### Search for the biaxial strain in the (001) plane that gives CdCu2SnO4 (C2/m) a target in-plane stress

The question is at which biaxial strain in the (001) plane the in-plane stress of CdCu2SnO4 (C2/m) reaches 4.4 GPa, within 0.4 GPa. Calculations with PBEsol in VASP answer it. Only the settings -2, -1, +1 and +2 % are available for runs.

At +1 %, the first run gives 2.2 GPa. Status: the value is too low. Known relation: more stretching needs more tensile stress. Next setting: +2 %. Result: 4.3 GPa. The target of 4.4 GPa is met within the tolerance. The search stops here.